The share of Pb replaced by Sn at which the lattice parameter a of LaPb3 (Cu3Au type) equals 4.8759 Å within 0.0080 Å is sought. Calculations are carried out with PBE in VASP 6.6.1. Only the settings 0, 33.3, 66.7 and 100 % are available for runs.

The initial setting is 0 %, for which the calculation gives 4.9760 Å. With the first run made at a limit of the range and its value too high, settings on only one side are left for consideration. 33.3 % is selected next. The result is 4.9276 Å. From a linear estimate based on the last two results, the target is expected near 69 %. The closest setting that can be used is 66.7 %, where 4.8756 Å is obtained. This result is accepted as within the tolerance, and the search is concluded.